### Biaxial strain in the (0001) plane as a route to a target strain normal to the plane in LaYAl2S6 (R32)

Calculations with PBEsol in VASP serve to find the biaxial strain in the (0001) plane that brings the strain normal to the plane of LaYAl2S6 (R32) to 1.2 %, to within 0.2 %. Calculations are available only at -2.4, -1.2, +1.2 and +2.4 %, so the answer must be chosen from these settings.

The first run, at -2.4 %, gives 2.4 %.

The value so far is too high. Since a crystal that is stretched in a plane usually gets thinner across it, the next run uses -1.2 %, which gives 1.2 %. This meets the target of 1.2 % within the tolerance, and no further runs are needed.